Question: which of 12 crystals of space group Pm-3m that contain bromine reaches a formation energy of -1.75 eV/atom, within 0.06 eV/atom? I answer it one calculation at a time, with PET-OMAD-S in UPET 0.3.1.

The volume per atom of every candidate is already known from earlier calculations. I list them here.

| candidate | volume per atom (Å³) |
|---|---|
| Cs3KBr4 | 44.24 |
| GaBi3Br3 | 31.22 |
| La3GaBr3 | 31.75 |
| Na4Br3Cl | 25.18 |
| Rb4I3Br | 46.58 |
| Cs3RbBr4 | 45.06 |
| K3AgBr4 | 31.26 |
| Rb3NaBr4 | 37.43 |
| Cu3AgBr4 | 19.63 |
| K4HBr3 | 33.43 |
| Na4I3Br | 31.34 |
| KAg3Br4 | 25.14 |

My choice follows earlier results for crystals of space group Pm-3m that contain bromine, in which the formation energy is mostly lower where the volume per atom is larger.

K4HBr3 comes first. It gives -1.40 eV/atom. Too high. Moving to a larger volume per atom, the next choice is Cs3KBr4 (44.24 Å³), which yields -1.86 eV/atom. Too low a result was obtained, and the next candidate, Rb3NaBr4, was picked for its smaller volume per atom of 37.43 Å³. Its result is -1.75 eV/atom. This is the crystal I was looking for.